### Locating a desired ionisation energy among films that contain gallium

Calculations with PBE0@PBE in GPAW 26.7.0, performed for one candidate at a time, were used to find which of 8 films that contain gallium has an ionisation energy of 7.0 eV, within 0.1 eV. Each structure had been relaxed with LDA before the present calculations. For each candidate, the table below lists the band gap from earlier calculations.

```
candidate	crystal structure	film	band gap (eV)
Al3GaSbAs3(010)	Cm	10.2 Å	1.8
AlGaSbAs(11-20)	R3m	8.3 Å	2.0
Ga2S3(010)	Cc	9.5 Å	3.8
Ga3AlAs4(010)	Cm	4.0 Å	3.2
GaSb(110)	zinc blende	4.3 Å	2.2
AlGaO3(100)	C2/m	11.5 Å	5.9
Ga2InAs3(100)	Imm2	4.1 Å	2.9
GaN(110)	zinc blende	9.5 Å	3.6
```

Among films that contain gallium, a larger band gap has mostly gone with a higher ionisation energy in earlier results. The search was guided by this relation.

We began with Ga2S3(010), whose ionisation energy comes out as 7.2 eV.

Next, GaN(110) was chosen for its smaller band gap of 3.6 eV, since the previous value was too high. It yields 7.0 eV.

Since its value matches the target of 7.0 eV within the tolerance, this crystal is the one that was looked for.